Finding the pressure that gives CrCoBr4 (Cmmm) a chosen maximum atomic spin moment

Calculations with PBEsol in VASP 6.6.1 are used to find out at which pressure the maximum atomic spin moment of CrCoBr4 (Cmmm) equals 3.150 μB, within 0.010 μB. Only the following settings are available for runs: 0, 2, 4 and 6 GPa.

The first run, at 2 GPa, gives 3.103 μB. The first value lies below the target. To learn which way to move, we add a run at 4 GPa, giving 3.029 μB.

From a straight line through the last two points we estimate 0.7 GPa. The closest setting available is 0 GPa, giving 3.177 μB. The available settings 0 GPa and 2 GPa are neighbours, and the target of 3.150 μB lies between their results, yet neither result is within the tolerance. The closest of the two is 0 GPa, with 3.177 μB. A straight line between the two results reaches the target at about 0.7 GPa.